## Searching among crystals of space group Pm for a wanted density

Which of 10 crystals of space group Pm has a density of 4.928 g/cm³, within 0.100 g/cm³? To find out, I calculated the density for one candidate at a time. I used PBE+D3(BJ) in VASP 6.6.1. Each candidate has a known mean atomic mass. These values are given below.

| candidate | mean atomic mass (u) |
|---|---|
| Ga3In5Se5S3 | 79.64 |
| W3SnTe3Se5 | 120.66 |
| CrMoS3O3 | 36.52 |
| Ga4In4Se5S3 | 76.83 |
| Zr4TeSe6S | 83.20 |
| TaNbPt2Se7S | 104.07 |
| Ga2Sb2Te5Se | 109.99 |
| Sn4Te3SeS4 | 88.74 |
| PtSn3Se3S5 | 79.04 |
| Ga3InSe4 | 79.98 |

The choice of candidate follows earlier results. For crystals of space group Pm, the mean atomic mass and the density mostly rise together.

The search begins with Ga2Sb2Te5Se. Its density is 6.612 g/cm³. The last result is above the target. So I looked for a lower mean atomic mass. Sn4Te3SeS4 has a mean atomic mass of 88.74 u and gives 5.412 g/cm³. A linear estimate from the last two results gives a mean atomic mass of about 80.17 u. The closest remaining candidate is Ga3InSe4, at 79.98 u. Its result is 5.196 g/cm³. I drew a straight line through the last two results. It meets the target at a mean atomic mass of roughly 69.11 u. Ga4In4Se5S3 is nearest to this, with 76.83 u, and gives 4.934 g/cm³. The target of 4.928 g/cm³ is met within the tolerance. The search over crystals took four runs.